The task is to determine the pressure at which the density of PbSe (rock salt) reaches 8.77 g/cm³, within 0.05 g/cm³. This is addressed by calculations with PBE in Quantum ESPRESSO 7.5. Calculations are available only at the following settings: 0, 2, 4, 6 and 8 GPa.

A first calculation at 0 GPa yields 7.93 g/cm³. The value so far is too low. Since pressure raises the density, the next run uses 2 GPa, which gives 8.24 g/cm³.

From a straight line through the previous two points, the target should be reached at roughly 5.4 GPa. The next run, at 6 GPa, gives 8.78 g/cm³. This is within the tolerance of the target, and the search ends.